We have 11 crystals that contain copper and want one with a density of 7.3 g/cm³, within 0.3 g/cm³. The density is calculated for one candidate at a time, with PBE using the unnamed plane-wave code.

The following table lists the candidates together with their mean atomic mass, which is already known.

| candidate | mean atomic mass (u) |
|---|---|
| CuSn2 (P-6m2) | 100 |
| Cu2Sn (P-3m1) | 82 |
| CuW3 (Fm-3m) | 154 |
| NiCu3 (P3m1) | 62 |
| Al5Cu (P-62m) | 33 |
| Cu2Cl (Pnnm) | 54 |
| CuCrO2 (chalcopyrite) | 37 |
| Sr2CuSO2 (P4/mmm) | 50 |
| CuMo4 (Pm-3m) | 89 |
| BaTa2Cu (P-6m2) | 141 |
| Mn2Al2Cu (P4mm) | 45 |

Earlier results for crystals that contain copper show that those with a higher mean atomic mass mostly have a higher density, and this guides the choice of candidates.

We begin with CuCrO2. Its density comes out as 5.1 g/cm³. As the value falls short of the target, a crystal with a higher mean atomic mass is chosen next. This is NiCu3, at 62 u, and the result is 6.6 g/cm³. A linear estimate from the two most recent results suggests a mean atomic mass of roughly 74 u. The closest candidate left is Cu2Sn, at 82 u, which yields 6.9 g/cm³. Joining the last two results with a straight line points to a mean atomic mass near 109 u. The closest remaining candidate is CuSn2, at 100 u, which yields 7.4 g/cm³. With this result the search ends: this crystal is the one that was looked for.